At which biaxial strain in the (001) plane does the volume per atom of InAs (zinc blende) reach 29.147 Å³, within 0.030 Å³? Calculations with PBE in the unnamed plane-wave code answer this. We can run at -2.4, -1.6, -0.8 and 0 %. No other settings are possible.

The search begins with a run at 0 %, which gives 29.599 Å³.

The current value is too high. The next setting follows from physics, because stretching a crystal usually gives it more volume. We choose −0.8 %. It yields 29.375 Å³.

A straight line through the two latest points suggests −1.61 %. Running at −1.6 %, as close as the settings allow, gives 29.141 Å³.

This result meets the target. The search stops after three runs.